Among 10 crystals that contain gallium, we search for one with a band gap of 2.08 eV within 0.04 eV, calculating each candidate separately with HSE06@PBE in GPAW 26.7.0. Before these calculations, the structures were relaxed with a different method, PBEsol.

Each candidate's mean atomic mass is known in advance and is given in the following table.

```
candidate	mean atomic mass (u)
Al4Ga4SbAs7 (Pm)	64.6
GaP (wurtzite)	50.3
Al3GaIn4P8 (P3m1)	53.6
Al2Ga5InP8 (I-4)	47.8
AlGa5Sb6 (P31m)	92.2
Ga5InP6 (P3m1)	54.1
Al3GaO6 (Pm)	24.7
Ga4CdSnO8 (F-43m)	45.6
Ga2CdSe4 (I-4)	81.1
Al3Ga3As5N (P31m)	56.6
```

Among crystals that contain gallium, a higher mean atomic mass has mostly come with a smaller band gap in earlier results. The search used this to decide which candidate to try. Starting with Al3GaO6, the calculated band gap is 5.10 eV. The result is above the target, so we choose a crystal with a higher mean atomic mass, namely Al4Ga4SbAs7 (64.6 u). It gives 1.16 eV. From a straight line through the last two results, the target should lie at a mean atomic mass of about 55.3 u. Ga5InP6, at 54.1 u, is the nearest of those left and gives 1.96 eV. A linear estimate from the last two results points to a mean atomic mass of about 52.5 u. The closest remaining candidate is Al3GaIn4P8, with 53.6 u, which gives 2.07 eV. This is within the tolerance, and the search ended after four runs with this crystal.